Among 10 crystals of space group P6_3/mmc that contain bismuth we look for a crystal whose volume per atom is 23.33 Å³ to within 1.00 Å³. Each candidate is calculated separately with r2SCAN, using VASP 6.6.1. For all candidates the mean atomic mass is known in advance:

```
candidate	mean atomic mass (u)
Ti3Bi	88.1
Li3Bi	57.4
AlBiO3	56.8
Rb3Bi	116.3
BiTe	168.3
Hf3Bi	186.1
CaCuBi	104.2
Cs3Bi	151.9
ScBiO3	60.4
BaAuBi	181.1
```

The choice is guided by a trend seen in earlier results for crystals of space group P6_3/mmc that contain bismuth: where the mean atomic mass is higher, the volume per atom is mostly larger.

First, AlBiO3 is calculated, with a volume per atom of 12.80 Å³. This is too low, so a crystal with a higher mean atomic mass is taken next: Ti3Bi, with 88.1 u. It gives 18.55 Å³. Linear estimate from the last two results: the target should lie at a mean atomic mass near 114.1 u. The closest remaining candidate is Rb3Bi, with 116.3 u. Its result is 49.50 Å³. A linear estimate places the target near a mean atomic mass of 92.5 u. The next candidate is CaCuBi (104.2 u), the closest of those remaining, with a result of 24.89 Å³. After four runs, the search stops. The guiding rule, applied to the results so far, calls for a mean atomic mass between 88.1 u and 104.2 u, and no candidate that remains untried has a mean atomic mass in that interval. The nearest value was found for CaCuBi: 24.89 Å³.